## Which of the crystals that contain gold reaches a target shear modulus

We search 11 crystals that contain gold for one with a shear modulus of 21 GPa within 1 GPa, calculating the shear modulus with PBEsol in CP2K for one candidate at a time.

Earlier calculations provide the formation energy for every candidate, as the following table shows.

| candidate | structure | formation energy (eV/atom) |
|---|---|---|
| CaAuAs | half-Heusler | −0.727 |
| AuPd2Sn | P4/mmm | −0.281 |
| AuSn | R-3m | −0.093 |
| AuSn | CsCl type | −0.031 |
| Al2Au | antifluorite | −0.507 |
| Al2CuAuS4 | I-4 | −0.735 |
| AgAuPb2 | Heusler | 0.099 |
| ScAuO2 | R-3m | −2.271 |
| AuSn | P4/mmm | −0.028 |
| AuSn | Cmmm | −0.023 |
| AuPdSn8 | C222 | −0.154 |

The choice follows a trend from earlier results for crystals that contain gold: those with a higher formation energy mostly show a lower shear modulus.

We start with AuSn (R-3m), whose shear modulus comes out at 15 GPa. Being below the target, this points to a crystal with a lower formation energy, and AuPd2Sn, at −0.281 eV/atom, yields 38 GPa. The last two results place the target at a formation energy of about −0.142 eV/atom on a straight line. Nearest among the remaining crystals is AuPdSn8 (−0.154 eV/atom), which gave 21 GPa. The result identifies this crystal as the one sought.